We are given 8 crystals of space group I-4m2. We look for one whose maximum zone-centre phonon frequency without LO shift equals 545 cm⁻¹ to within 10 cm⁻¹. Each candidate is calculated separately with MACE-MPA-0 in MACE. For each candidate, the volume per atom is known from earlier work. We list them here.

```
candidate	volume per atom (Å³)
In3Sb2As	33.9
TaSi2BiO8	11.9
CdHgTeSe	33.8
Al3Ga4As6P	23.1
AlIn2SbAs2	29.3
Al3AsP2	21.5
CaNiPCl	21.3
SiGe2	22.2
```

For crystals of space group I-4m2, earlier results link the volume per atom to the maximum zone-centre phonon frequency without LO shift. A larger volume per atom mostly comes with a lower maximum zone-centre phonon frequency without LO shift. The search follows this trend.

A first calculation for SiGe2 yields a maximum zone-centre phonon frequency without LO shift of 335 cm⁻¹. We are below the target. We therefore move to a smaller volume per atom. The candidate TaSi2BiO8 has 11.9 Å³ and gives 996 cm⁻¹. The linear estimate gives a volume per atom of 18.9 Å³. The best match left is CaNiPCl, at 21.3 Å³. The calculation gives 365 cm⁻¹. Consider the range that the search rule and the earlier results allow. The wanted volume per atom lies between 11.9 Å³ and 21.3 Å³. We check the untried candidates against this range. None of them falls inside it. The best result remains 365 cm⁻¹, obtained for CaNiPCl.